The question is which of 16 crystals of four elements has a longitudinal speed of sound of 4.471 km/s, to within 0.200 km/s. Candidates are calculated one after the other with MACE-MPA-0 in MACE. The table below lists the mean nearest-neighbour distance for each candidate. These values come from earlier calculations.

| candidate | structure | mean nearest-neighbour distance (Å) |
|---|---|---|
| TaNbAl2O8 | I-4 | 1.84 |
| AlGaAg2Se4 | I-4 | 2.50 |
| ZnSn2PbO6 | R3 | 2.13 |
| SiGe4Sn3C2 | Cm | 2.24 |
| Ga2In2SiO8 | C2/m | 1.87 |
| Hf2NbVO8 | C222 | 2.03 |
| TaWMoN3 | R3 | 2.19 |
| ScInCdSe4 | P222 | 2.62 |
| ZrTaNb2N4 | Cm | 2.21 |
| HfTiNb2Si4 | R3m | 2.56 |
| Hf12CoAgBi4 | P-62m | 2.83 |
| Zn5CdSeS5 | P3m1 | 2.38 |
| Nb2Co8CuMo | P-4m2 | 2.47 |
| BaSrTi2O6 | Fm-3m | 2.16 |
| NiCuAg4Sn2 | Pmm2 | 2.80 |
| GaIn2As2P | I-4m2 | 2.55 |

For crystals of four elements, the longitudinal speed of sound has mostly decreased as the mean nearest-neighbour distance increased in earlier results. The choice of the next candidate follows this pattern.

First, Ga2In2SiO8 is examined. Its longitudinal speed of sound is 6.432 km/s.

The target lies below this value. The next crystal should have a larger mean nearest-neighbour distance, and SiGe4Sn3C2, at 2.24 Å, is chosen. Its result is 4.454 km/s.

This crystal meets the target of 4.471 km/s within the tolerance. Two runs were needed in total.